Fermi velocity of TiTaSi2 (R-3m) as a function of biaxial strain in the (0001) plane

Calculations with RPBE in Quantum ESPRESSO are used to find the biaxial strain in the (0001) plane at which the Fermi velocity of TiTaSi2 (R-3m) comes to 4.23 ×10⁵ m/s, allowing a deviation of 0.01 ×10⁵ m/s. The crystal structures had previously been relaxed with PBEsol, and these calculations were made on the relaxed structures. Calculations can be performed only at the following settings: -3, -2, -1 and 0 %.

Starting at 0 %, one obtains 4.11 ×10⁵ m/s. The first run used a setting at one end of the available range, and its result was too low. Only settings on one side therefore remain, and the next run uses -2 %, which gives 4.22 ×10⁵ m/s. The result is thus close enough to the target, and the search is complete after two runs.